**Screening crystals of space group R-3m that contain tellurium for a target density**

The task is to find, among 10 crystals of space group R-3m that contain tellurium, a crystal whose density is 7.02 g/cm³ within 0.06 g/cm³. We use r2SCAN+rVV10 in VASP and calculate one candidate after the other.

For every candidate, the mean atomic mass is known in advance. Here are the values:

| candidate | mean atomic mass (u) |
|---|---|
| GeBiSbTe4 | 131 |
| Bi2Te2S | 141 |
| GaPbTe | 135 |
| AgBiTe2 | 143 |
| As2Te2Se | 97 |
| Cd2TeSe | 108 |
| ZnTe | 96 |
| In2GeTe4 | 116 |
| Bi2Te2Se | 150 |
| Sb2Te2Se | 116 |

Earlier results for crystals of space group R-3m that contain tellurium show that those with a higher mean atomic mass mostly have a higher density. We use this to guide the choice.

For As2Te2Se, our first candidate, the calculation gives 6.02 g/cm³. We need a higher result, which points to a higher mean atomic mass. Sb2Te2Se, with 116 u, gives 6.18 g/cm³. The result is below the target. We therefore pick a crystal with a higher mean atomic mass, GaPbTe (135 u), and get 7.01 g/cm³. That is close enough to the target of 7.02 g/cm³, so the search ends with this crystal after three runs.